For GeO2 (rutile), we ask which biaxial strain in the (110) plane gives a maximum zone-centre phonon frequency without LO shift of 850.61 cm⁻¹, with a tolerance of 3.00 cm⁻¹, and answer it with PBEsol runs in the unnamed plane-wave code. Runs can be performed at -2.25, -1.5, -0.75 and 0 %, but not at any intermediate setting.

The first calculation, at 0 %, yields 817.05 cm⁻¹. Our first choice was an extreme setting, and its result was too low. All remaining candidates therefore lie on one side, and -1.5 % comes next, with a result of 851.82 cm⁻¹. This is within the tolerance, so the search ends here after two runs. To hit 850.61 cm⁻¹ exactly, interpolation suggests a setting of about -1.448 %.